# Effect of biaxial strain in the (001) plane on the density of Sc2SiGeO7 (Cm)

Target: a density of 3.83 g/cm³ for Sc2SiGeO7 (Cm), within 0.01 g/cm³. Setting varied: biaxial strain in the (001) plane. Method: rigid-ion Morse in LAMMPS 22 Jul 2025. Values are available at -3, -1.5, 0, +1.5 and +3 %. Other settings have no entries.

Run 1 is at +1.5 %. The result is 3.71 g/cm³.

The last value was too low. It is known that stretching a crystal usually lowers its density. The next run therefore uses -1.5 %, and the result is 3.83 g/cm³. This matches the target of 3.83 g/cm³ within the tolerance. The search stops after two runs.